We wanted to find the biaxial strain in the (001) plane at which Ga2In4Sb3P3 (Cm) had a density of 5.245 g/cm³, give or take 0.008 g/cm³. For that we ran MACE-MPA-0+D3(BJ) in MACE 0.3.16. Only the settings -1.6, -0.8, 0, +0.8 and +1.6 % are admissible for the calculations.

We opened with a run at −0.8 %. It returned 5.306 g/cm³. At this point the value was too high. We knew that stretching a crystal usually lowers its density, so we moved to 0 %, which gave 5.265 g/cm³. Since the last step had not gone far enough, we went on past it to +0.8 %. That gave 5.224 g/cm³. No available setting gave a result within the tolerance of the target. The two neighbours 0 % and +0.8 % straddled 5.245 g/cm³, and 0 % was the closer of them, with 5.265 g/cm³. A straight line through both results crossed the target near +0.39 %.